Using PBEsol in Quantum ESPRESSO, candidates from 12 films with (0001) faces are calculated in turn to find an ionisation energy of 5.12 eV, within 0.09 eV. Relaxation was done separately, with PBE, ahead of these calculations. Earlier calculations give the band gap of every candidate:

```
candidate,crystal structure,film,band gap (eV)
MgO(0001),P6_3/mmc,8.5 Å,3.272
Al2O3(0001),R-3c,8.8 Å,4.656
SnO2(0001),P3_121,12.8 Å,1.419
Ge15Sb2N18(0001),–,"8 Å, Sb at the surface",0.705
Si3N4(0001),P6_3/m,7.3 Å,1.861
K3P(0001),P6_3/mmc,15.2 Å,0.237
Ge3N4(0001),–,"8 Å, N at the surface",0.677
Ge15As2N18(0001),–,"8 Å, As at the surface",0.888
MgSiO3(0001),R-3,9.1 Å,4.078
Si(0001),P6_3/mmc,"19.1 Å, H-capped",0.512
In2O3(0001),R-3c,4.9 Å,1.119
Ge15P2N18(0001),–,"8 Å, P at the surface",0.939
```

Earlier results for films with (0001) faces show that those with a larger band gap mostly have a higher ionisation energy. This guides the choice. First candidate: Si(0001), with an ionisation energy of 4.46 eV. To raise the result, the next crystal has a larger band gap: SnO2(0001), at 1.419 eV. Its calculation gives 7.41 eV. Linear estimate from the last two results: a band gap of about 0.715 eV. Next is Ge15Sb2N18(0001) (0.705 eV), the closest left, with 5.17 eV. That matches the target of 5.12 eV within the tolerance. Search done after three runs.